## LiScF4 (R-3m): adjusting the pressure to set the density

The question is at which pressure the density of LiScF4 (R-3m) reaches 3.158 g/cm³, within 0.010 g/cm³. I answered it with PBE calculations in ABINIT 10.8.3. Calculations can only be done at 0, 1.5, 3 and 6 GPa.

I started at 0 GPa, which gives 3.082 g/cm³. So far the value is too low. The next setting follows from the fact that pressure raises the density, which points to 1.5 GPa. Its result is 3.156 g/cm³. That result is within the tolerance of the target, which ends the search.